The density of Y2Ni12As7 (P-6) depends on the biaxial strain in the (0001) plane, and PBE runs in VASP 6.6.1 are used to find where it reaches 7.993 g/cm³, within 0.010 g/cm³. The workflow accepts -1, 0, +1 and +2 % as settings and no others.

The initial run is made at +1 % and gives 7.909 g/cm³.

The current value is too low. Since stretching a crystal usually lowers its density, the next run uses 0 %, which gives 7.987 g/cm³. This value is close enough to the target, and the search stops here.